### The search for a specified ionisation energy among films with (110) faces

The task is to find, among 14 films with (110) faces, a crystal whose ionisation energy is 4.64 eV, with a tolerance of 0.09 eV. Each candidate is calculated in turn using PBE in VASP. Earlier calculations give the band gap for every candidate, as set out in the following table.

```
candidate     crystal structure              film  band gap (eV)
InAgS2(110)               I-42d             4.2 Å          1.997
SiGe(110)           zinc blende   7.8 Å, H-capped          1.267
TaAgS3(110)                Cmcm             9.9 Å          0.240
KBH4(110)                 F-43m             7.1 Å          5.002
SiC(110)            zinc blende  12.4 Å, H-capped          1.821
SiSe2(110)                I-42d             8.0 Å          1.861
NaC(110)               I4_1/acd             7.2 Å          3.359
GeSiC2(110)               I-42d   6.4 Å, H-capped          2.578
SiS2(110)                 I-42d            11.4 Å          2.465
SnS2(110)                 Fd-3m             7.9 Å          0.978
Li2BrCl(110)             P4/mmm            10.7 Å          5.332
K2NaCl3(110)             I4/mmm            12.4 Å          4.816
Si3GeC2(110)             C222_1             9.1 Å          0.490
RbKCl2(110)              P4/mmm             9.8 Å          4.733
```

Earlier results for films with (110) faces show that those with a larger band gap mostly have a higher ionisation energy. This guides the choice of the next candidate.

The first candidate is RbKCl2(110), whose ionisation energy comes out as 6.05 eV. That is too high, so the next candidate is a crystal with a smaller band gap: SiC(110), whose band gap is 1.821 eV. It gives 5.07 eV. Assuming a straight line through the last two results gives an estimated band gap of 0.543 eV. Of the candidates still open, Si3GeC2(110), with 0.490 eV, is closest. It gives 4.63 eV. That matches the target, 4.64 eV, and the search ends here.